**The effective hole mass of crystals of space group Amm2 and the search for a target value**

Which of 12 crystals of space group Amm2 has an effective hole mass of 0.54 mₑ, within 0.04 mₑ? We calculated the effective hole mass with PBEsol in VASP, one candidate at a time. For each candidate, the band gap is known from earlier calculations, as shown in the following table.

| candidate | band gap (eV) |
|---|---|
| Al3InO4 | 2.15 |
| MgZn2CdSe4 | 1.19 |
| ZrHf6SnO16 | 3.92 |
| Al3BP4 | 0.79 |
| SrTi3Pb2O9 | 1.98 |
| ZrTiPb2S6 | 0.46 |
| ScBi3S2O4 | 1.52 |
| KScZr2O6 | 3.41 |
| ZrSn2Pb3O9 | 2.45 |
| Al2B2AsP3 | 0.35 |
| Ag5S4NCl2 | 0.53 |
| CaZnCd2O4 | 0.52 |

The choice of candidates followed a trend from earlier results for crystals of space group Amm2. In these, the band gap and the effective hole mass mostly rise together. The first candidate is Al2B2AsP3. Its effective hole mass is 0.29 mₑ. The result falls short of the target. MgZn2CdSe4, with its larger band gap of 1.19 eV, gives 0.32 mₑ. To raise the result, we chose ScBi3S2O4, whose band gap is larger (1.52 eV). This gives 0.56 mₑ. The result is within the tolerance, so the search ends with this crystal after three runs.